Target mean nearest-neighbour distance of TiRuO3 (R3c) and the corresponding pressure

For TiRuO3 (R3c), the pressure that brings the mean nearest-neighbour distance to 1.955 Å within 0.001 Å was sought through calculations with PBEsol in Quantum ESPRESSO. The settings available for the runs are limited to 0, 2.5, 5 and 10 GPa.

Initially, a value of 1.966 Å was obtained at 0 GPa. The result up to this point was too high. This, together with the fact that pressure usually brings the atoms closer together, led to 5 GPa being calculated next, and 1.956 Å was obtained. This lies within the tolerance, and the search was ended after two runs.